Finding the strain along [100] under uniaxial stress at which MnS2 (Pnnm) reaches a given uniaxial stress

At what strain along [100] under uniaxial stress does the uniaxial stress of MnS2 (Pnnm) reach -2.94 GPa, to within 0.40 GPa? We answer this with calculations using PBEsol in GPAW. In this exercise the calculations can be carried out only at the settings -1.5, -0.75, +0.75 and +1.5 %, so the answer must be chosen from among these values.

Starting at +1.5 %, we find 3.71 GPa. So far the value is too high. Since more stretching needs more tensile stress, the next setting should lie on the side that corrects this, and we therefore try +0.75 %, which gives 1.87 GPa. The straight line through the two latest runs meets the target at about -1.21 %. Taking the nearest available setting, -1.5 %, we find -3.84 GPa. With the target bracketed by the runs at -1.5 % and +0.75 %, we take -0.75 % as the next setting and find -1.90 GPa. The target of -2.94 GPa falls between the results for -1.5 % and -0.75 %, two neighbouring settings, and neither of these results lies within the tolerance. The nearer is -1.5 %, at -3.84 GPa. If the result changed linearly between the two settings, the target would be reached at about -1.15 %.